The biaxial strain in the (111) plane at which Y3ScCu4 (Im-3m) has a volume per atom of 19.34 Å³ (tolerance 0.02 Å³) is determined from a series of PBEsol calculations with GPAW. Calculations are available only at -1, -0.5, 0, +0.5 and +1 %.

The first run, at 0 %, gives 19.23 Å³. The result is too low. The next setting, +0.5 %, was taken on the side indicated by the fact that stretching a crystal usually gives it more volume. It gave 19.35 Å³. This satisfies the tolerance for the target value 19.34 Å³, and the search ends after two runs.